For B2AsP (P3m1) we set out to find the biaxial strain in the (0001) plane at which its volume per atom reaches 13.29 Å³, within 0.06 Å³, by calculation with PBEsol in CP2K. The calculations could only be carried out at -2.4, -1.2, 0, +1.2 and +2.4 %, so the answer has to be read from these settings.

A first run at 0 % yielded 12.69 Å³.

The value obtained so far was too low, and since stretching a crystal usually gives it more volume, the search moved to +2.4 %, which gave 13.27 Å³. The result matches the target of 13.29 Å³ within the tolerance, and with two runs made the search was finished.